**Finding the strain along [110] under uniaxial stress at which AlRu (CsCl type) reaches a target volume per atom**

I looked for the strain along [110] under uniaxial stress that brings the volume per atom of AlRu (CsCl type) to 13.165 Å³, within 0.020 Å³, using PET-MAD-S 1.6 in UPET and trying one setting after another. Bear in mind that the calculations can be set up at -2.4, -1.2, 0, +1.2 and +2.4 % and at no other settings.

My starting point was 0 %, and the result there was 13.240 Å³. The value so far was too high, and since stretching a crystal usually gives it more volume, the next setting had to lie on the side that corrects this. I chose -2.4 %, which gave 13.099 Å³.

A linear estimate from the last two runs gives roughly -1.3 %, and since -1.2 % is the nearest available setting, I ran that and obtained 13.165 Å³. Since this lies within the tolerance, the search was complete after three runs.